# Finding the pressure that gives Al2Cu (antifluorite) its wanted lattice parameter a

For Al2Cu (antifluorite), we search for the pressure that brings the lattice parameter a to 5.5588 Å, within 0.0200 Å. Each run uses PET-OMat-S in UPET 0.3.1. The available runs use 0, 5, 10 and 20 GPa, and nothing lies in between.

A first run at 0 GPa returns 5.7716 Å. At this point the value is too high. The next run uses 10 GPa, because pressure usually shortens the lattice parameters, and it gives 5.6067 Å. The direction is right, the step too small. At 20 GPa, further along, we obtain 5.4951 Å. Neither 10 GPa nor 20 GPa reaches the target within the tolerance, although their results lie on either side of 5.5588 Å, and no setting exists between them. The search therefore reports 10 GPa, the closer of the two, with 5.6067 Å. Connecting the two results by a straight line gives about 14.3 GPa for the target.